Calculations with PET-OMat-S in UPET 0.3.1 are used to establish the biaxial strain in the (001) plane that gives MoSiGe (I4mm) a volume per atom of 15.04 Å³, to within 0.03 Å³. Runs are limited to the following settings: 0, +0.8, +1.6 and +2.4 %.

The first run, at +0.8 %, gives 14.62 Å³. The current value being too low, the next setting is taken on the side indicated by the fact that stretching a crystal usually gives it more volume. At +2.4 %, 15.02 Å³ is found. The result agrees with the target, 15.04 Å³, to within the tolerance. The search is therefore stopped.